The aim is to identify which of 9 crystals that contain arsenic has a bulk modulus of 46.2 GPa, to within 2.0 GPa. The bulk modulus is calculated with SevenNet-0 in SevenNet 0.13.0, one candidate at a time.

Values of the mean nearest-neighbour distance, obtained in earlier calculations, are available for all candidates and are given below.

```
candidate     structure  mean nearest-neighbour distance (Å)
GaAs           wurtzite                                 2.49
Al3As2P            Imm2                                 2.41
GaIn4As4P          Imm2                                 2.60
Al6AsP5           P-4m2                                 2.39
In7As6P             R3m                                 2.65
TaNbAsP            Pmm2                                 2.56
Al3Ga2As5           R3m                                 2.48
GaB3As4            Pmm2                                 2.14
Be2SiGeAs2P2         P1                                 2.23
```

As earlier results for crystals that contain arsenic show, those with a larger mean nearest-neighbour distance mostly have a lower bulk modulus, and this relationship informs the order in which candidates are examined.

1. As the first candidate, Al6AsP5 is calculated, yielding a bulk modulus of 84.5 GPa.
2. The result is above the target, which points to a crystal with a larger mean nearest-neighbour distance. For TaNbAsP, with a mean nearest-neighbour distance of 2.56 Å, the value obtained is 168.9 GPa.
3. With TaNbAsP, the result diverged from the target in spite of the rule of thumb, which suggests that more than the mean nearest-neighbour distance is involved. Since the result exceeds the target, the next candidate is chosen with a larger mean nearest-neighbour distance. This is In7As6P, with a mean nearest-neighbour distance of 2.65 Å, and its calculation yields 42.3 GPa.
4. A straight line through the last two results places the target at a mean nearest-neighbour distance of about 2.65 Å. Of the remaining candidates, GaIn4As4P comes nearest, with 2.60 Å, and it gives 46.8 GPa.

The target is met by GaIn4As4P, at 46.8 GPa, after four runs in total.